## Search over pressure for a target mean nearest-neighbour distance in KLaHfNbO6 (F-43m)

Using PET-MAD-S 1.6 in UPET 0.3.1, we searched for the pressure that brings the mean nearest-neighbour distance of KLaHfNbO6 (F-43m) to 2.1776 Å, with a tolerance of 0.0009 Å. Only the settings 0, 1.5, 3 and 4.5 GPa were available for runs, and no values between them have been computed.

We began at 0 GPa and obtained 2.1838 Å. Since pressure usually brings the atoms closer together, and the value found so far was too high, the search shifted to 1.5 GPa, where the result was 2.1779 Å. The result matches the target of 2.1776 Å within the tolerance, and with two runs made the search was finished.